Finding the biaxial strain in the (10-10) plane that gives Ba2Cu2AsP (P-6m2) a target density

I wanted to find the biaxial strain in the (10-10) plane at which Ba2Cu2AsP (P-6m2) has a density of 6.12 g/cm³, give or take 0.03 g/cm³, and used PBEsol in VASP to get there. I can only run the calculations at -3, -1.5, 0, +1.5 and +3 %, so the answer has to come from one of those settings.

First I tried 0 %. That gives 6.02 g/cm³. At this point the value is too low. Since stretching a crystal usually lowers its density, I moved to -3 %, which gave 6.27 g/cm³. From a linear estimate on the last two runs, the target should be at about -1.2 %. I went with -1.5 %, the nearest option, and it gives 6.14 g/cm³. This is close enough to 6.12 g/cm³, so no further runs were needed.